The question was at which biaxial strain in the (100) plane the density of MgZn2CdO4 (Pmm2) reaches 5.610 g/cm³, within 0.008 g/cm³. We answered it with LDA calculations in VASP. Only the settings -3, -2, -1 and 0 % were available for the runs.

The first run, at 0 %, gave 5.562 g/cm³. Because stretching a crystal usually lowers its density and the last result was too low, the next setting followed directly: −2 %. Its run gave 5.666 g/cm³. The last two runs, joined by a straight line, pointed to about −0.9 %. The next run was at −1 %, the nearest available setting, and gave 5.614 g/cm³. It lay within the tolerance, and the search stopped there.